At which biaxial strain in the (0001) plane does AlGa7P8 (P3m1) reach a minimum direct gap of 2.22 eV, within 0.03 eV? This is answered with r2SCAN calculations in GPAW. Structure relaxation had been done separately with PBEsol. Only the settings -3, -2, -1 and 0 % are available for calculation.

The search starts at 0 %, which gives 1.86 eV. At the starting setting, which lies at one end of the range, the value came out too low. All remaining candidates lie on one side of this setting. Of these, -1 % was run next. Its result is 2.05 eV. A straight line through the last two runs reaches the target at about -1.9 %. The nearest available setting is -2 %, which gives 2.23 eV. The deviation from 2.22 eV is within the tolerance. In total, the search took three runs.